### Tuning the transverse speed of sound of AlB2SbP2 (P3m1) by share of P replaced by As

The question is which share of P replaced by As brings the transverse speed of sound of AlB2SbP2 (P3m1) to 4.23 km/s, within 0.04 km/s. Each run uses HSE06 in the unnamed plane-wave code. Runs can be made at 0, 25, 50, 75 and 100 % and at no other settings.

The search starts at 25 % and gets 4.42 km/s. That is too high, and one run does not show which way to go. A second run at 50 % gives 4.21 km/s. That is close enough to 4.23 km/s, within tolerance, so no further run is made.